## Search among films that contain tungsten for a target surface energy

Goal: among 11 films that contain tungsten, a crystal with a surface energy of 2.09 J/m² (within 0.10 J/m²). Each candidate was run singly with PBEsol in the unnamed code.

Values of mean nearest-neighbour distance from earlier calculations, one per candidate:

```
candidate     crystal structure    film  mean nearest-neighbour distance (Å)
WMo5(100)                  P2/m   8.1 Å                                2.561
TaW3Mo(010)                Fmm2   9.0 Å                                2.692
Ta2RuW(110)              P4/mmm   9.0 Å                                2.660
NiWO4(010)                 P2/c  11.2 Å                                1.842
WSiC2(11-20)               P3m1   7.7 Å                                1.885
TiW2(100)                  Fmmm   4.7 Å                                2.547
VWN2(100)                  Imm2   7.0 Å                                2.035
WTeO6(10-10)                R-3   7.3 Å                                1.812
YWO4(010)                  Cmmm  10.3 Å                                1.993
TaWSi4(010)                Cmmm  11.9 Å                                2.559
TaW6(001)                  C2/m   7.0 Å                                2.618
```

Earlier results for films that contain tungsten showed that those with a larger mean nearest-neighbour distance mostly had a higher surface energy. This guided the choice of candidates. Started with WTeO6(10-10), which gave 0.95 J/m². Since the value was too low, the next candidate needed a larger mean nearest-neighbour distance. VWN2(100), at 2.035 Å, was run and gave 2.98 J/m². Fitting a straight line to the last two results pointed to a mean nearest-neighbour distance of about 1.937 Å. Next was WSiC2(11-20), with 1.885 Å, the nearest available. Result: 2.29 J/m². A linear estimate gave a mean nearest-neighbour distance of about 1.842 Å for the target. Among the remaining crystals, NiWO4(010) (1.842 Å) came nearest. It gave 1.14 J/m². Stopped the search after four runs. The results and the search rule placed the mean nearest-neighbour distance of the wanted crystal between 1.842 Å and 1.885 Å. No remaining candidate had a mean nearest-neighbour distance in that range. The closest was WSiC2(11-20), with 2.29 J/m².